### Search over pressure for a wanted maximum zone-centre phonon frequency without LO shift of SnSiO4 (Cmmm)

At which pressure would the maximum zone-centre phonon frequency without LO shift of SnSiO4 (Cmmm) come to 845.57 cm⁻¹, within 2.00 cm⁻¹? This was determined by PBE calculations in the unnamed code. The set of settings at which runs could be made was restricted to 0, 2, 4 and 8 GPa.

At 0 GPa, the first run gave 801.79 cm⁻¹.

A value that was too low came from the first run, which had used the setting at the end of the range. The search therefore continued with 2 GPa on the only side left, and this run gave 813.22 cm⁻¹.

Following a straight line through the last two points, the target was expected at about 7.7 GPa. The next run, at 8 GPa, gave 845.30 cm⁻¹.

The tolerance was met at this point, and the search ended.